At what pressure does the minimum direct gap of TiGeO4 (F-43m) come to 4.38 eV, within 0.02 eV? To find out, we ran PBEsol calculations in GPAW 26.7.0 at several settings. Runs are only possible at the following settings: 0, 1.5, 3, 4.5 and 6 GPa.

A first run at 4.5 GPa comes out at 4.70 eV. That is above the target. To see which way the value moves, we also ran at 1.5 GPa and obtained 4.48 eV. The linear estimate from the last two runs is about 0.1 GPa. The closest setting we can use is 0 GPa, which yields 4.37 eV. With that, the result sits within the tolerance of the target, and the search closes after three runs.